To find the biaxial strain in the (100) plane at which the mean nearest-neighbour distance of GaAl3N4 (I-42m) comes to 1.8999 Å within 0.0010 Å, we ran PBEsol calculations in Quantum ESPRESSO 7.5. Runs were only possible at -4.5, -3, -1.5 and 0 %.

The search began at -4.5 %. The result was 1.8723 Å.

Because stretching a crystal usually moves its atoms apart and the last result was too low, the next setting followed directly: -3 %. Its run gave 1.8816 Å.

Drawing a straight line through the last two results put the target near 0.0 %. The closest setting we could use was 0 %. It gave 1.8996 Å.

It lay within the tolerance, and the search stopped there.